The task: find, among 11 crystals of space group P4/mmm that contain oxygen, one with a maximum zone-centre phonon frequency without LO shift of 663.73 cm⁻¹, to within 10.00 cm⁻¹. Each candidate is calculated separately with PBEsol in SIESTA.

Each candidate's bulk modulus has been calculated before. The values are listed below.

| candidate | bulk modulus (GPa) |
|---|---|
| SnPbSO2 | 101.3 |
| Li6BrClO2 | 54.6 |
| KRu2BiO6 | 197.5 |
| LiAgO | 86.4 |
| SrCaSn2O6 | 153.5 |
| CrWO6 | 236.2 |
| SrSn2PbO6 | 150.6 |
| CaHfSO2 | 129.1 |
| Ba2ZrTaO6 | 177.4 |
| Ba2AlSbO6 | 149.2 |
| Ba2TaAlO6 | 171.2 |

For crystals of space group P4/mmm that contain oxygen, a higher bulk modulus mostly means a higher maximum zone-centre phonon frequency without LO shift. We use this to choose the next candidate.

For KRu2BiO6, the first candidate, the maximum zone-centre phonon frequency without LO shift is 837.87 cm⁻¹. The result is above the target. Next: a crystal with a lower bulk modulus, namely CaHfSO2 (129.1 GPa). Result: 562.76 cm⁻¹. A straight line through the last two results reaches the target at a bulk modulus near 154.2 GPa. The closest candidate still left is SrCaSn2O6 (153.5 GPa), which gives 790.63 cm⁻¹. From a straight line through the two most recent points, a bulk modulus of about 139.9 GPa is expected to meet the target. Among those left, Ba2AlSbO6 (149.2 GPa) is nearest, and its result is 666.63 cm⁻¹. This is the crystal we wanted. It took four runs.